For HfSi3O8 (C2), we look for the strain along [001] under uniaxial stress that gives a density of 3.023 g/cm³ (within 0.005 g/cm³). Calculations with PET-OMAD-S in UPET will tell us. The available settings are -1.6, -0.8, 0, +0.8 and +1.6 %. No values in between can be computed here.

Run one, at +0.8 %, gives 2.980 g/cm³. We are too low at the moment. Recall that stretching a crystal usually lowers its density. This points us to 0 %, which gives 3.001 g/cm³.

A linear estimate gives about -0.84 %. We pick -0.8 %, the closest available setting. The run gives 3.023 g/cm³. This is close enough to the target of 3.023 g/cm³. We stop here.